A worked search: density across crystals of three elements

Which of 12 crystals of three elements has a density of 9.667 g/cm³, to within 0.300 g/cm³? We calculate the density for one candidate at a time, using SevenNet-0 in SevenNet. The following table gives the mean atomic mass of each candidate. These values are already known.

```
candidate  structure  mean atomic mass (u)
TaNbC2          R-3m                  74.5
In2CuAg5        Pmm2                 104.1
CaMg2Sb2       P-3m1                  66.4
Ti2CoCu       P4/mmm                  54.6
Co4Se3S5          R3                  52.7
Al6SbN5         P3m1                  29.5
Co2CuRu         Imm2                  70.6
BaFe2As2      I4/mmm                  79.8
ZnSiO3           R32                  28.3
HfNi2Sb     P6_3/mmc                 104.4
Ta3Pd8Si       P-6m2                 118.5
SrZnO2          Cmcm                  46.2
```

Earlier results for crystals of three elements show that those with a higher mean atomic mass mostly have a higher density. We use this to guide our choice. First, ZnSiO3: the calculation gives 5.132 g/cm³. Too low. Following the rule of thumb, we move to a higher mean atomic mass and try Co2CuRu (70.6 u), which gives 9.700 g/cm³. This is within the tolerance, so this crystal is the one we were looking for.